# Search for a target electron affinity among single layers

The search looks among 13 single layers for one with an electron affinity of 4.4 eV, within 0.2 eV. Candidates are calculated one by one with HSE06 in VASP 6.6.1. The crystal structures were relaxed beforehand with PBEsol.

The following values of band gap come from earlier calculations on the candidates.

```
candidate	band gap (eV)
Mg3BrCl5	7.04
KF	6.62
ZrHfSn2N4Cl4	2.59
Zr2HfSe6	1.10
ZrSnO4	4.32
BiBrO	3.40
AlN	4.04
GeC	2.87
Zr3SnS8	0.89
CaH2O2	5.06
GeP	2.38
CdSnSb2S6	1.62
VBr3	2.30
```

Earlier data on single layers show that the electron affinity is mostly smaller where the band gap is larger. This holds for single layers and directs the search. CaH2O2 comes first and gives an electron affinity of 1.0 eV. The target lies above this value, so Zr2HfSe6, at a smaller band gap of 1.10 eV, is calculated next: 4.9 eV. Linear estimation places the target at a band gap near 1.61 eV. Among the candidates left, CdSnSb2S6 lies nearest, at 1.62 eV, and its result is 4.5 eV. This is the crystal sought. The search took three runs.